This section looks for the share of Zn replaced by Fe at which the lattice parameter a of ZnTe (wurtzite) is 4.258 Å, within 0.006 Å. All runs use PBEsol in the unnamed code. Calculations can be carried out only at the following settings: 0, 5.56, 12.5 and 25 %.

A first run at 5.56 % yields 4.275 Å. Since the value is too high and a single run gives no direction, a second run follows at 25 %, giving 4.239 Å. Using a straight line through the last two runs, the estimate is about 14.7 %. The nearest setting, 12.5 %, yields 4.269 Å. Between the neighbouring settings 12.5 % and 25 % lies the target of 4.258 Å, but neither result is within the tolerance. The nearest result belongs to 12.5 %, at 4.269 Å. Interpolating linearly between the two gives about 17.1 % as the point where the target would be reached.

The table below gives every run from this study in the order it was carried out.

```
share replaced (%)  a (Å)
5.56                4.275
25                  4.239
12.5                4.269
```